**How the number of layers can be chosen to give WS2 (P6_3/mmc) a set band gap**

Using rev-vdW-DF2 in VASP, we search for the number of layers at which the band gap of WS2 (P6_3/mmc) equals 1.441 eV to within 0.040 eV. The calculations, however, can be carried out only at 1, 2, 3 and 5 layers, so any answer has to come from among these settings.

At 1 layer, the first calculation gives a value of 1.893 eV. A value that is too high at an end of the range tells us which way to go, since settings exist on one side only. The next step is 3 layers, and this run gives 1.206 eV. The target now lies between the results at 1 layer and 3 layers, so we try 2 layers, which lies between them. It gives 1.417 eV. That falls within the tolerance, so no further runs are needed, and the search is complete after three runs.